The biaxial strain in the (001) plane that gives MgNb2O6 (P4_2/mnm) a chosen density

Runs with MACE-MPA-0 in MACE determine the biaxial strain in the (001) plane at which MgNb2O6 (P4_2/mnm) has a density of 4.78 g/cm³, within 0.01 g/cm³. Runs are possible at -1.5, -1, -0.5 and 0 % only.

A first run at 0 % returns 4.74 g/cm³. The value so far is too low. Since stretching a crystal usually lowers its density, the search moves to −1 %, which gives 4.81 g/cm³.

A straight line through the two latest results meets the target near −0.57 %. The closest available setting is −0.5 %, which gives 4.78 g/cm³. This meets the target of 4.78 g/cm³ within the tolerance, so no further run follows.